Among 13 crystals that contain phosphorus, the crystal with a Debye temperature of 339 K, within 10 K, was searched for by calculating candidates individually with PET-OMat-S in UPET 0.3.1.

Values of mean nearest-neighbour distance for each candidate, taken from earlier calculations, are listed below.

```
candidate          mean nearest-neighbour distance (Å)
In3P2N (P3m1)                                   2.3840
AlIn4As2P3 (R3m)                                2.5531
AlIn6Sb4P3 (R3m)                                2.6654
TiMnP2 (P-3m1)                                  2.4063
Al3Ga2InAs5P (Cm)                               2.4657
Al3AsP2 (Imm2)                                  2.3978
In4Sb2AsP (Pm)                                  2.6847
GaBP2 (P3m1)                                    2.0883
Al5InP6 (Cm)                                    2.3905
Mg2Si2AsP3 (C2)                                 2.3500
NaAg2PS4 (I-42m)                                2.2942
Cs2HfPCl (P-6m2)                                3.0760
Al5GaAs4P2 (Cm)                                 2.4181
```

The selection relied on a trend seen in earlier results for crystals that contain phosphorus, in which a larger mean nearest-neighbour distance usually accompanies a lower Debye temperature.

We began with In4Sb2AsP, for which the Debye temperature was calculated to be 220 K.

The result lies below the target. The next candidate, Al3Ga2InAs5P, has a smaller mean nearest-neighbour distance (2.4657 Å) and gave 339 K.

As the value lies within the tolerance, this is the crystal sought, found after two runs.